The task is to find which of 12 crystals that contain bismuth has a bulk modulus of 125.0 GPa, within 4.0 GPa. The bulk modulus is calculated for one candidate at a time, with MACE-MPA-0 in MACE.

For each candidate, the formation energy is already known from previous calculations. The table collects these values.

```
candidate           formation energy (eV/atom)
LuYBiSb (R3m)                          −0.9596
Bi3SbPClO4 (Cm)                        −1.0411
LaBi3 (Cu3Au type)                     −0.5744
LuBiO3 (P3m1)                          −2.5134
AlGa3Bi3As (Pmm2)                      −0.0474
LiAgBi2O6 (R32)                        −1.0200
BaNaTiBiO6 (F-43m)                     −2.1837
InAg5BiO6 (P312)                       −0.7476
Zn2AgBiO4 (Pmc2_1)                     −0.9649
CeAuBiSb (Pmm2)                        −0.6277
YBiO4 (I4_1/amd)                       −2.0035
Cd2BiAsTe6 (P31m)                      −0.1073
```

For crystals that contain bismuth, earlier results link formation energy and bulk modulus. A higher value of one mostly comes with a lower value of the other. The choice of candidates follows this.

The search starts with Bi3SbPClO4. The result is 32.3 GPa. Too low a value calls for a lower formation energy. The next candidate is LuBiO3, at −2.5134 eV/atom. The result is 143.7 GPa. The straight line through the last two results points to a formation energy of about −2.2663 eV/atom. The next candidate is BaNaTiBiO6, at −2.1837 eV/atom. Its value is 126.7 GPa. The target of 125.0 GPa is reached within the tolerance. This crystal is the answer, found after three runs.